### A crystal with a chosen band gap among films that contain oxygen

To find, among 9 films that contain oxygen, the one with a band gap of 2.066 eV, within 0.100 eV, I calculated the candidates one by one using HSE06 in the unnamed code. The table below lists the mean nearest-neighbour distance of each candidate, taken from earlier calculations.

```
candidate       crystal structure    film  mean nearest-neighbour distance (Å)
BaY2NiO5(100)                Immm   3.7 Å                                2.169
SiO2(100)                  rutile   8.4 Å                                1.723
CoAs2O6(10-11)              P-31m   9.1 Å                                1.811
CaWO4(101)                 I4_1/a   9.5 Å                                1.868
ScVO4(001)                 I4_1/a  10.6 Å                                1.773
Ti3Pb2O8(110)                C2/m   5.3 Å                                1.907
LaBiTeO2(100)                I4mm   8.1 Å                                2.370
Sr3Al2O6(101)              I4/mmm  11.0 Å                                2.019
Ca2Ge3O8(110)                C2/m  15.4 Å                                1.887
```

Since earlier results for films that contain oxygen show that a larger mean nearest-neighbour distance mostly comes with a smaller band gap, I let this guide the choice. I started with Ca2Ge3O8(110), whose band gap came out at 4.870 eV. Being too high, the result pointed to a crystal with a larger mean nearest-neighbour distance. That was LaBiTeO2(100), at 2.370 Å, with a result of 2.074 eV. This time the result was 2.074 eV for LaBiTeO2(100), close enough to 2.066 eV, and two runs had been enough.